Pressure as a means of setting the volume per atom of LaFeO3 (cubic perovskite)

Using VASP and PBE, a series of runs was performed on LaFeO3 (cubic perovskite) to locate the pressure at which its volume per atom equals 11.26 Å³ within 0.02 Å³. Calculations are available only at 0, 2, 4 and 6 GPa.

At 2 GPa, the initial calculation yields 11.42 Å³. The result up to this point is too high. Given that pressure lowers the volume per atom, the setting 6 GPa is taken next, and it gives 11.14 Å³. From a linear estimate based on the last two runs, about 4.3 GPa is expected to give the target. The calculation is therefore run at 4 GPa and returns 11.25 Å³. This value meets the target within the tolerance, and the search is therefore complete.